## Finding the biaxial strain in the (0001) plane that gives a target volume per atom for In2TeSe (P-6m2)

Question: at what biaxial strain in the (0001) plane does the volume per atom of In2TeSe (P-6m2) reach 32.53 Å³, within 0.08 Å³? I answered this with LDA calculations in CP2K 2026.2. Only 0, +1.5, +3 and +4.5 % can be run, and nothing in between.

A first run at +1.5 % yields 32.00 Å³.
The last value is too low, and stretching a crystal usually gives it more volume. The next setting is therefore +3 %, with a result of 32.57 Å³.
This meets the target within the tolerance. Total: two runs.